The question here is which share of Ti replaced by Hf sets the formation energy of Ti3NbO8 (C2/m) to -3.161 eV/atom, within 0.010 eV/atom, and we answer it with PBE calculations in SIESTA. The available settings are 0, 33.3, 66.7 and 100 %, and no others.

The search begins at 100 %, where the result is -3.238 eV/atom.

A first result below the target at the outermost setting leaves only one direction open. The search therefore turns to 33.3 % and finds -3.066 eV/atom.

A straight line through the last two runs reaches the target at about 70 %. The nearest available setting is 66.7 %, and it gives -3.157 eV/atom.

This is close enough to the target of -3.161 eV/atom, which ends the search after three runs.